## A search among films that contain tin for a wanted value of ionisation energy

The question is which of 10 films that contain tin has an ionisation energy of 4.372 eV, within 0.100 eV. The ionisation energy was calculated for one candidate at a time, with PBEsol in GPAW. The geometries used here come from an earlier relaxation with r2SCAN.

Listed here is the band gap of each candidate, as obtained in earlier calculations.

```
candidate          crystal structure              film  band gap (eV)
ZnSnSb2(110)                   I-42d             4.4 Å            0.6
SnSiO4(100)                  P-42_1m             4.5 Å            2.6
Sn3TeSe2(100)                   Immm             4.4 Å            0.8
GeSnTeSe(11-20)                  R3m             4.2 Å            0.9
SnS2(001)                      Fd-3m            10.4 Å            0.9
Si3Ge2SnC2(11-20)               P3m1             9.0 Å            0.2
GeSnSeS(11-20)                   R3m             4.0 Å            1.1
HfSnO4(100)                   P2_1/m            11.3 Å            2.0
PbSnS2(010)                     Amm2             8.2 Å            1.1
Si3Sn(010)                      Fmm2  14.5 Å, H-capped            0.4
```

The choice of the next candidate is guided by earlier results for films that contain tin, in which a larger band gap mostly coincided with a higher ionisation energy. Starting with PbSnS2(010), the result is 5.136 eV. The value is too high. Moving to a smaller band gap, the next candidate was Sn3TeSe2(100), with 0.8 eV, and it gave 4.417 eV. This crystal is therefore the one that was sought.